This search covers 10 crystals of three elements. We seek a band gap of 6.1 eV within 0.2 eV. Each candidate is calculated in turn with DD-r2SCANH in VASP 6.6.1. All geometries had been optimized with PBEsol before this work.

For each candidate, the known mean atomic mass is given below.

| candidate | structure | mean atomic mass (u) |
|---|---|---|
| Si3Ge3N8 | R3 | 30 |
| B3SbP2 | Imm2 | 36 |
| TaCu3S4 | P-43m | 62 |
| RbMnSb | P4/nmm | 87 |
| TaAgO3 | cubic perovskite | 67 |
| NbGaF8 | Cmmm | 31 |
| Li3VO4 | I-42m | 17 |
| Li3BiO4 | I-42m | 37 |
| NaTaO3 | cubic perovskite | 50 |
| SrMg2O3 | Immm | 31 |

In earlier results for crystals of three elements, a smaller band gap mostly comes with a higher mean atomic mass. Candidates are chosen with this in mind.

First, Li3BiO4: the band gap is 3.9 eV.

Below the target, the search moves to a lower mean atomic mass and takes Li3VO4 (17 u). This gives 7.3 eV.

The last two results suggest, by a linear estimate, a mean atomic mass of about 24 u. Si3Ge3N8 is closest among those left, at 30 u. It yields 5.2 eV.

The search ended without a match. The results so far and the search rule place the wanted mean atomic mass between 17 u and 30 u. No untried candidate falls in that range. The closest result was that of Si3Ge3N8, at 5.2 eV.